Calculations with Stillinger-Weber in LAMMPS 22 Jul 2025 were used to find the share of S replaced by Se at which the transverse speed of sound of Cd2TeS (P3m1) is 2.19 km/s, within 0.01 km/s. There are no runs outside 0, 33.3, 66.7 and 100 %, so intermediate settings cannot be checked.

A first run at 100 % yields 2.04 km/s. Result of the first run is too low, and it was taken at the outermost setting. The search therefore continues on the only side left, with 66.7 %, giving 2.09 km/s. Fitting a line through the last two results puts the target near 0 %. I ran the nearest setting, 0 %: 2.19 km/s. This meets the target within the tolerance. Total: three runs.

For reference, here are the runs in the sequence they were done.

```
share replaced (%)  transverse speed of sound (km/s)
100                                             2.04
66.7                                            2.09
0                                               2.19
```